In this exercise, the shortest interatomic distance of 14 crystals that contain platinum is calculated one candidate at a time, using PBEsol in the unnamed code, until one comes within 0.02 Å of 1.97 Å.

For every candidate, the mean atomic mass is already known and is given in the following table.

```
candidate           mean atomic mass (u)
Mn3Pt (P6_3/mmc)                      90
PtS (P4_2/m)                         114
ScPt (CsCl type)                     120
PtTe2 (P-3m1)                        150
InPt3 (Cu3Au type)                   175
CoPt3O6 (Cmmm)                        74
Hg4Pt (Im-3m)                        199
Sn4Pt (Ccce)                         134
PtS2 (CdI2 type)                      86
SnPt (NiAs type)                     157
MnPt (P4/mmm)                        125
VPt3 (Cu3Au type)                    159
GaPt (P2_13)                         132
In2Pt (Fm-3m)                        142
```

Earlier results for crystals that contain platinum show that those with a higher mean atomic mass mostly have a larger shortest interatomic distance, and we use this to guide the choice. The first candidate is MnPt, whose shortest interatomic distance comes out at 2.68 Å. The value lies above the target, and the next choice is therefore CoPt3O6, with a lower mean atomic mass of 74 u. Its result is 1.96 Å. CoPt3O6 meets the target with 1.96 Å, after two runs.